The aim of this search is to find which of 14 crystals that contain zinc has a band gap of 2.0 eV, within 0.1 eV. The band gap is calculated with PBEsol+D3(BJ) in VASP 6.6.1 for one candidate at a time. Before these calculations, the structures were relaxed with a different method, r2SCAN.

The table below lists the candidates together with their mean atomic mass, which is already known.

```
candidate,structure,mean atomic mass (u)
CaMg2ZnCd2O6,Cm,39.6
MgZnO2,Pmc2_1,30.4
MgZnCdO3,Cm,41.7
BaSrZnP2,Cmc2_1,70.5
Zn4Cd2Te3S3,Cm,80.4
ZnCuTe2,P3m1,96.0
ZnSe,wurtzite,72.2
Zn2BeSe2S,P3m1,55.0
MgZn7Se2S6,P3m1,52.0
Zn2AsO5,P-1,35.7
Zn4Cd2Te2SeS3,Cm,76.4
Zn2SiGeP4,I-4,44.4
MgZnO2,Pmmn,30.4
Zn4Cd2Se3S3,Cm,68.3
```

The choice was guided by a trend seen in earlier results for crystals that contain zinc, namely that a higher mean atomic mass mostly comes with a smaller band gap.

As a starting point, Zn4Cd2Te3S3 is calculated, giving a band gap of 0.4 eV. With the result too low, Zn2AsO5 is chosen next for its lower mean atomic mass of 35.7 u. It gives 0.0 eV. The result for Zn2AsO5 moved away from the target, contrary to the rule of thumb, which shows that the mean atomic mass is not the only factor. The search nevertheless continues. With the result too low, MgZnO2 (Pmc2_1) is chosen next for its lower mean atomic mass of 30.4 u. It gives 2.0 eV. This crystal is therefore the one that was sought, found after three runs.